# Finding the biaxial strain in the (010) plane that gives Ge2SiN4 (P2_1/m) the wanted band gap

For Ge2SiN4 (P2_1/m), we look for the biaxial strain in the (010) plane at which the band gap comes to 4.948 eV, allowing 0.010 eV either way. We use PBE0@PBE in GPAW 26.7.0 for each calculation. The crystal structures themselves come from an earlier relaxation with PBE, a separate method. For this question, the runs are limited to -2.4, -1.6, -0.8 and 0 %. Other settings cannot be computed here.

Our first run is at 0 %. It gives 4.722 eV.

Here is what we know so far: the first run used the end of the range, and its value is too low. The remaining settings all lie on one side of it. Trying −0.8 % next, we get 4.846 eV.

Following a straight line through the last two runs, the target should be at about −1.46 %. So we try −1.6 %, the nearest available setting, and get 4.942 eV.

This result is within the tolerance, and we are done after three runs.